We want to know the strain along [100] under uniaxial stress for which the mean nearest-neighbour distance of CrW2CN2 (Amm2) comes to 2.1445 Å within 0.0007 Å. Calculations with PET-OMat-S, carried out in UPET, will tell us. Keep in mind that runs are available only at -1, -0.5, 0, +0.5 and +1 %, so the answer has to be one of these values.

A first run at 0 % gives a value of 2.1476 Å. Since the value is too high and stretching a crystal usually moves its atoms apart, there is no need to test settings on the other side. The next run, at −0.5 %, produces 2.1442 Å. This meets the target of 2.1445 Å within the tolerance, and the search is complete. Interpolated between the runs, the setting for exactly 2.1445 Å comes out at around −0.456 %.